We looked for a crystal among 9 crystals with the cubic perovskite structure that contain oxygen whose quasiparticle mass enhancement is 1.56, with a tolerance of 0.03. Each candidate was calculated in turn with PBEsol+DMFT in w2dynamics 1.1.5 on the bands of Quantum ESPRESSO 7.5. The structures we used were relaxed beforehand with a different method, PBEsol. The DMFT results are for the paramagnetic state at 600 K.

From earlier calculations we already know the maximum lasting d-shell moment for every candidate. These values are shown here:

| candidate | max. lasting moment of a d shell (μB) |
|---|---|
| LaCuO3 | 0.088 |
| BaNbO3 | 0.184 |
| BaRuO3 | 0.985 |
| NdCuO3 | 0.096 |
| MoPbO3 | 0.568 |
| YCuO3 | 0.091 |
| BaMoO3 | 0.448 |
| SmNiO3 | 0.447 |
| SmCuO3 | 0.095 |

For crystals with the cubic perovskite structure that contain oxygen, a larger maximum lasting d-shell moment usually goes along with a larger quasiparticle mass enhancement, based on earlier results. This helped us choose the next candidate.

First we calculated BaRuO3: 2.11. The result is too high. MoPbO3, with a maximum lasting d-shell moment of 0.568 μB, is a candidate with a smaller maximum lasting d-shell moment, and it gives 1.56. This matches 1.56 within the tolerance, so the search is over.